### Target Fermi velocity for Pt3W (I4/mmm): search over biaxial strain in the (001) plane

The aim is to find the biaxial strain in the (001) plane at which the Fermi velocity of Pt3W (I4/mmm) reaches 5.124 ×10⁵ m/s, within 0.050 ×10⁵ m/s. This is determined by calculations with r2SCAN in the unnamed code. Calculations are available only at the following settings: -2.25, -1.5, -0.75 and 0 %.

The search starts at 0 %, with a result of 4.506 ×10⁵ m/s.

The first run used the extreme setting at one end of the available range, and its value was already too low. Only settings on one side of it could therefore raise the value, and the next run used -1.5 %, which gave 5.155 ×10⁵ m/s. The result agrees with the target of 5.124 ×10⁵ m/s within the tolerance, so no further runs were made.